We're searching for the strain along [001] under uniaxial stress that gives Ta2Ni (antifluorite) a transverse strain of 0.460 %, plus or minus 0.060 %, by running PBEsol in VASP 6.6.1 at several settings. Runs exist for -1.6, -0.8, +0.8 and +1.6 %. Those are the only settings we can pick from.

The first run, at -1.6 %, gives 0.592 %. The current value is too high. It is known that a crystal that is stretched in one direction usually shrinks across it. Following that, the next setting is -0.8 %, with a result of 0.294 %. The search stops with no setting found. The two neighbours -1.6 % and -0.8 % bracket the target, 0.460 %, but both results are outside the tolerance. We report -1.6 % as the closest, at 0.592 %, and note that a straight line between the two results reaches the target at about -1.25 %.